# The strain along [11-20] under uniaxial stress at which Si7C (R3) reaches a target mean nearest-neighbour distance

We want to find the strain along [11-20] under uniaxial stress at which the mean nearest-neighbour distance of Si7C (R3) reaches 2.0737 Å, within 0.0008 Å. We answer this with calculations using MEAM in LAMMPS. The runs are limited to -1.5, -1, -0.5 and 0 %.

The first result, at -1 %, is 2.0718 Å. It is known that stretching a crystal usually moves its atoms apart. The current value is too low, so the next setting was 0 %. This run gave 2.0856 Å. The results at -1 % and 0 % are on either side of the target. We try -0.5 %, which lies between them. This gives 2.0741 Å. So the target of 2.0737 Å is met within the tolerance. It took three runs.

Every run from the steps above appears in the table below, with the first run at the top.

```
strain (%)  mean nearest-neighbour distance (Å)
-1                                       2.0718
0                                        2.0856
-0.5                                     2.0741
```